My goal was to find, among 15 point defects in crystals that contain oxygen, one whose change in volume per atom comes to 1.476 % within 0.200 %. I ran PBEsol calculations in the unnamed code for one candidate at a time. Earlier calculations give the distance to the site's neighbours for each candidate, as follows:

| candidate | crystal structure | defect | mean distance to neighbours (Å) |
|---|---|---|---|
| MgZn3O4 | P3m1 | N-doped, cell of 32 atoms | 1.96 |
| CaTa4O11 | P6_322 | Se-doped, cell of 32 atoms | 2.58 |
| Mg3Zn2CdO6 | P3m1 | 16.7% N | 2.17 |
| WO3 | P6/mmm | 16.7% Mn | 1.83 |
| Ti2O3 | R-3c | Cd-doped, cell of 40 atoms | 2.24 |
| SrTiO3 | I4/mcm | Cl-doped, cell of 40 atoms | 2.30 |
| FeRuBi2O6 | R3 | Ni-doped, cell of 40 atoms | 2.05 |
| Ba2LaRuO6 | R-3 | S-doped, cell of 30 atoms | 2.33 |
| LaVO4 | P2_1/c | Ti-doped, cell of 24 atoms | 1.81 |
| SbO2 | C2/c | Se-doped, cell of 36 atoms | 1.90 |
| MgZn7O8 | Amm2 | Ga-doped, cell of 32 atoms | 1.89 |
| LaFeO3 | Pnma | S-doped, cell of 40 atoms | 2.16 |
| ScAl3O6 | R3 | N-doped, cell of 40 atoms | 2.03 |
| SiO2 | P4_2/mnm | Zn-doped, cell of 24 atoms | 1.94 |
| Ni3TeO6 | R3 | Cl-doped, cell of 40 atoms | 2.28 |

Among point defects in crystals that contain oxygen, a larger distance to the site's neighbours has mostly gone with a larger change in volume per atom in earlier results. I let that steer which candidate to try. The first candidate was Cl-doped SrTiO3. Its change in volume per atom is 3.201 %. That was too high. I tried Ni-doped FeRuBi2O6 next, with a distance to the site's neighbours of 2.05 Å, which is smaller, and found -0.587 %. A straight line through the last two results puts the target at a distance to the site's neighbours of about 2.19 Å. Of the crystals left, Mg3Zn2CdO6 with 16.7% N comes nearest (2.17 Å), and it gave 0.817 %. Joining the last two results with a straight line, I expected the target at a distance to the site's neighbours of roughly 2.23 Å. So I took Cd-doped Ti2O3 (2.24 Å) and got 1.588 %. So this one fits, and I did not need to look further.